Exercise: search 11 crystals that contain aluminium for a mean nearest-neighbour distance of 2.1120 Å. The tolerance is 0.0200 Å. We calculate one candidate at a time with PET-OMAD-S in UPET.

The table below gives the known mean atomic mass of every candidate.

| candidate | mean atomic mass (u) |
|---|---|
| LiAlC (half-Heusler) | 15 |
| YAl2InN4 (C2/m) | 39 |
| Y2AlN3 (P-3m1) | 41 |
| Sc4AlN5 (I4/m) | 28 |
| Al4CoRu3 (Im-3m) | 59 |
| Al3Ga2Sb2As3 (Cm) | 69 |
| YAlN2 (Ima2) | 36 |
| Ta2AlW (P4_2/mmc) | 143 |
| AlGa7As6P2 (R3) | 64 |
| AlInSbAs (P3m1) | 85 |
| AlIn (Fd-3m) | 71 |

For crystals that contain aluminium, earlier results link the mean atomic mass to the mean nearest-neighbour distance. A higher mean atomic mass mostly comes with a larger mean nearest-neighbour distance. The search follows this trend.

Step 1: calculate AlInSbAs. The result is 2.5603 Å. This is too high. So we choose a crystal with a lower mean atomic mass: YAlN2, with 36 u. It gives 1.9956 Å. A linear estimate from the last two results suggests a mean atomic mass of about 46 u. Among those left, Y2AlN3 is nearest, at 41 u. Its result is 2.2782 Å. Too high. Next comes YAl2InN4, with a lower mean atomic mass of 39 u. It yields 2.1180 Å. The tolerance is met. We have found the crystal after four runs.